Screening crystals of four elements by their mean nearest-neighbour distance

We have 9 crystals of four elements. We want one with a mean nearest-neighbour distance of 1.933 Å, give or take 0.030 Å. Each candidate is calculated separately with PBEsol in the unnamed plane-wave code. The table below lists the mean atomic mass of every candidate. These values are already known.

| candidate | structure | mean atomic mass (u) |
|---|---|---|
| NbAl2Co8Ag | P3m1 | 60.5 |
| LaNi2B2C | I4/mmm | 48.3 |
| VWSn2S8 | C2/m | 60.7 |
| SiPbB2O6 | R-3 | 35.3 |
| CaCoNiSn2 | I-4m2 | 79.0 |
| AlGaBiAs | P3m1 | 95.2 |
| KNa2AuO2 | I4mm | 52.3 |
| HfTi2GeO8 | Pm | 39.6 |
| MnFe2Ni6Pt3 | Pmm2 | 92.0 |

Earlier results for crystals of four elements show a trend. Those with a higher mean atomic mass mostly have a larger mean nearest-neighbour distance. We use this to guide our choice.

Let us begin with HfTi2GeO8. Its mean nearest-neighbour distance is 1.841 Å. The value lies below the target. The next candidate should have a higher mean atomic mass. LaNi2B2C has 48.3 u, and it gives 1.886 Å. A straight line through the last two results puts the target at a mean atomic mass of about 57.4 u. Of the remaining candidates, NbAl2Co8Ag comes nearest (60.5 u), and it gives 2.423 Å. A linear estimate from the last two results places the target near a mean atomic mass of 49.4 u. The closest remaining candidate is KNa2AuO2, at 52.3 u, giving 2.193 Å. This search ends without finding the wanted crystal. The results so far narrow the mean atomic mass down to a range. The search rule narrows it in the same way. That range runs from 48.3 u to 52.3 u. No untried candidate has a mean atomic mass inside it. The closest we came was LaNi2B2C, at 1.886 Å.